Among 10 crystals of two elements, we look for a volume per atom of 34.37 Å³. A deviation of up to 0.30 Å³ is accepted. Candidates are calculated one by one with r2SCAN, using VASP 6.6.1. Each candidate has a known mean atomic mass, as follows:

| candidate | structure | mean atomic mass (u) |
|---|---|---|
| GaAu2 | I4/mmm | 155 |
| Al3Rh | P-6m2 | 46 |
| MoN2 | P-6m2 | 41 |
| BaPb3 | R-3m | 190 |
| TiRu | Imma | 74 |
| InCu | CsCl type | 89 |
| NbRh3 | Cu3Au type | 100 |
| PbH2 | fluorite | 70 |
| PtGe2 | Cmce | 113 |
| MnO2 | Fd-3m | 29 |

Earlier results for crystals of two elements give a useful rule. A higher mean atomic mass mostly comes with a larger volume per atom. So the mean atomic mass guides the choice. We start with PbH2. The result is 14.72 Å³. Below the target. Next candidate: BaPb3, with a higher mean atomic mass of 190 u. Result: 34.29 Å³. So the search ends with this crystal, close enough to 34.37 Å³.